Screening crystals of space group P3m1 that contain platinum for a target density of states near the Fermi level

Goal: find a crystal among 10 crystals of space group P3m1 that contain platinum with a density of states near the Fermi level of 1.60 states/eV per atom ± 0.04 states/eV per atom. Each candidate gets its own PBE run in Quantum ESPRESSO. Known mean atomic mass for all candidates:

| candidate | mean atomic mass (u) |
|---|---|
| PdPt2Mo3Si3 | 96.5 |
| FeCoPt | 103.3 |
| NiPtRu2 | 114.0 |
| AlCuPt | 95.2 |
| FeNiPt | 103.2 |
| Pt2RuMo3Si3 | 95.9 |
| NiPt | 126.9 |
| PdPtSi | 109.9 |
| NiPtGe | 108.8 |
| NiPtRuSi6 | 58.2 |

For crystals of space group P3m1 that contain platinum, previous results show the density of states near the Fermi level is mostly higher where the mean atomic mass is higher. We use this to pick the next candidate.

NiPtRuSi6 goes first and comes out at 0.26 states/eV per atom. The result is below the target, so the next candidate should have a higher mean atomic mass. NiPtGe has 108.8 u and comes out at 0.47 states/eV per atom. That's too low, so next is a crystal with a higher mean atomic mass: NiPt, at 126.9 u. It gives 1.59 states/eV per atom. This result fits, so this crystal is the answer and the search ends.